Search among crystals of space group C2/m that contain aluminium for a target longitudinal speed of sound

Target: a longitudinal speed of sound of 6.050 km/s, within 0.200 km/s. Candidates: 10 crystals of space group C2/m that contain aluminium. Each is calculated with PET-OMat-S in UPET 0.3.1, one at a time. Earlier calculations give the mean nearest-neighbour distance for each candidate. These values are listed below.

```
candidate   mean nearest-neighbour distance (Å)
Sc2Al3InN6                                2.004
Sc5Al2N7                                  2.159
TiNbAl6                                   2.711
Al5Co2Pt3                                 2.526
AlCo2Ni                                   2.465
Al2CoRh                                   2.518
Al5Cu3Ag2                                 2.514
Al3In5P8                                  2.570
Sc4Al3N7                                  2.067
LaY3Al8                                   2.942
```

Earlier results for crystals of space group C2/m that contain aluminium show that those with a larger mean nearest-neighbour distance mostly have a lower longitudinal speed of sound. This guides the choice.

The first candidate is Sc4Al3N7. Its longitudinal speed of sound comes out at 9.917 km/s.

Too high. Next is TiNbAl6, whose mean nearest-neighbour distance is larger at 2.711 Å. The result is 7.621 km/s.

This is too high. A crystal with a larger mean nearest-neighbour distance is next: LaY3Al8, with 2.942 Å. It gives 5.944 km/s.

This crystal matches the target. No further candidates are needed.